For GeSnO4 (Cmmm), we vary the pressure and calculate the volume per atom with rigid-ion Morse in LAMMPS until it meets 10.33 Å³, within 0.02 Å³. The search is limited to the settings 0, 2.5, 5 and 7.5 GPa.

Starting at 0 GPa, the calculation gives 10.64 Å³. The current result is too high, and pressure lowers the volume per atom. The next run therefore uses 5 GPa and yields 10.43 Å³. A straight line through the last two runs reaches the target at about 7.4 GPa. The nearest available setting is 7.5 GPa, which gives 10.34 Å³. This value falls within the tolerance, and the search concludes.

The runs described above appear below in the order in which they were carried out.

| pressure (GPa) | volume per atom (Å³) |
|---|---|
| 0 | 10.64 |
| 5 | 10.43 |
| 7.5 | 10.34 |